**Looking through crystals of space group R3m for a given maximum zone-centre phonon frequency without LO shift**

Among 10 crystals of space group R3m, one is sought whose maximum zone-centre phonon frequency without LO shift is 160.5 cm⁻¹ within 10.0 cm⁻¹. Calculations with PBE+D3(BJ) in CP2K are run on one candidate after another.

Here is the mean nearest-neighbour distance of each candidate, from earlier calculations.

| candidate | mean nearest-neighbour distance (Å) |
|---|---|
| Cd2BiCl | 2.8380 |
| Al2AsP | 2.3869 |
| CdSnSbP | 2.6049 |
| LiAlSe2 | 2.3571 |
| GaInSe2 | 2.5776 |
| Si3C | 2.0085 |
| HgPbTeSe | 2.8117 |
| Zn2AsBr | 2.4534 |
| GaAlAs2 | 2.4560 |
| GaAlSb2 | 2.6648 |

The choice is guided by earlier results for crystals of space group R3m. There, crystals with a larger mean nearest-neighbour distance mostly had a lower maximum zone-centre phonon frequency without LO shift. First up is Al2AsP, with a maximum zone-centre phonon frequency without LO shift of 425.8 cm⁻¹. The last result sits above the target. Next comes HgPbTeSe, with its larger mean nearest-neighbour distance of 2.8117 Å, and it gives 152.1 cm⁻¹. That matches 160.5 cm⁻¹ within the tolerance, so this is our crystal.